# Selection by maximum atomic spin moment within films with (11-20) faces

This section reports on a search among 8 films with (11-20) faces for one with a maximum atomic spin moment of 3.1 μB, with a tolerance of 0.1 μB. Each candidate is calculated in turn with PBE in SIESTA 5.4.2.

For each candidate, the mean nearest-neighbour distance has been determined in earlier calculations. These values are as follows.

\begin{tabular}{lrrr}
\hline
candidate & crystal structure & film & mean nearest-neighbour distance (Å) \\
\hline
VSe(11-20) & – & 7 Å, Se at the surface & 2.53 \\
AlCoNi(11-20) & P3m1 & 6.5 Å & 2.40 \\
V2SeS(11-20) & – & 7 Å, S at the surface & 2.43 \\
FeNi(11-20) & WC type & 6.2 Å & 2.44 \\
NiAg(11-20) & WC type & 6.8 Å & 2.50 \\
CdNiSe2(11-20) & R3m & 4.1 Å & 2.39 \\
KCrS2(11-20) & R-3m & 7.2 Å & 2.54 \\
V2PSe(11-20) & – & 7 Å, P at the surface & 2.40 \\
\hline
\end{tabular}

Among films with (11-20) faces, earlier results indicate that a larger mean nearest-neighbour distance mostly goes with a larger maximum atomic spin moment. The selection of candidates is guided accordingly. The search started from NiAg(11-20), for which the calculated maximum atomic spin moment is 0.7 μB. The result lies below the target. Accordingly, KCrS2(11-20) was selected, whose mean nearest-neighbour distance of 2.54 Å is larger. Its calculation yielded 3.1 μB. This crystal is therefore the one sought, and the search is concluded after two runs.